# Finding the pressure that gives ReMoS4 (P-6m2) its wanted density

The aim is to find the pressure at which ReMoS4 (P-6m2) attains a density of 6.70 g/cm³, to within 0.01 g/cm³. Calculations with rev-vdW-DF2 in VASP provide the answer. We restrict the runs to 0, 0.5, 1, 1.5 and 2 GPa, and no intermediate settings are computed.

A first run at 0 GPa returns 6.43 g/cm³. The search now has a value that is too low. Because pressure raises the density, it turns to 0.5 GPa, and this run produces 6.51 g/cm³. A linear estimate places the target at about 1.69 GPa. Taking the nearest available setting, 1.5 GPa, we obtain 6.64 g/cm³. A straight line through the last two runs reaches the target at about 1.96 GPa. The nearest available setting is 2 GPa, and it gives 6.70 g/cm³. With this result inside the tolerance, the search concludes.

The runs discussed above appear in order in the following table.

| pressure (GPa) | density (g/cm³) |
|---|---|
| 0 | 6.43 |
| 0.5 | 6.51 |
| 1.5 | 6.64 |
| 2 | 6.70 |